To find which of 14 crystals that contain tungsten reaches a density of states near the Fermi level of 0.75 states/eV per atom within 0.01 states/eV per atom, candidates are calculated in turn with r2SCAN+SOC in the unnamed code. The geometries of the crystals come from an earlier relaxation with r2SCAN.

For all candidates, the mean atomic mass is known in advance, as shown below.

| candidate | mean atomic mass (u) |
|---|---|
| TaWMoC2 (R3m) | 97.0 |
| TaW (P2/m) | 182.4 |
| TiWGe (C2/m) | 101.4 |
| ZrHfW2N4 (I-4m2) | 86.7 |
| Nb4WMo5 (P4/mmm) | 103.5 |
| TaW2Si6 (C2/m) | 79.7 |
| Ta4WMo5 (P4/mmm) | 138.7 |
| TaWAs2 (Pmm2) | 128.7 |
| WP2 (C2/m) | 81.9 |
| WMoN2 (P-6m2) | 77.0 |
| Pt2WMo (Pmm2) | 167.5 |
| WSiC2 (P-4m2) | 59.0 |
| Ta2WMoC4 (Amm2) | 86.2 |
| WAs2 (C2/m) | 111.2 |

In earlier results for crystals that contain tungsten, candidates with a higher mean atomic mass have mostly had a higher density of states near the Fermi level. This is used here to narrow the choice.

The first candidate is ZrHfW2N4, and its density of states near the Fermi level comes out as 0.51 states/eV per atom. The value is below the target. The next candidate therefore has a higher mean atomic mass: Ta4WMo5, at 138.7 u, gives 0.53 states/eV per atom. Since the last result is too low, TaW is chosen next for its higher mean atomic mass of 182.4 u. The calculation gives 0.75 states/eV per atom. Its result matches the target of 0.75 states/eV per atom within the tolerance, so the search stops after three runs with this crystal.